We looked for the shear strain between [001] and [110] at which ZnTe (zinc blende) has a minimum direct gap of 1.687 eV, to within 0.008 eV, using r2SCAN in the unnamed plane-wave code. Runs were only possible at 0, +1.5, +3 and +4.5 %.

The first run, at 0 %, gave 1.789 eV. After the first run at the end of the range gave too high a value, the only settings left were on one side of it. We ran +1.5 % next. The result was 1.738 eV. From a linear estimate through the last two runs, the target lay at about +3.0 %. We ran the nearest available setting, +3 %, and got 1.683 eV. This was close enough to 1.687 eV, which ended the search after three runs.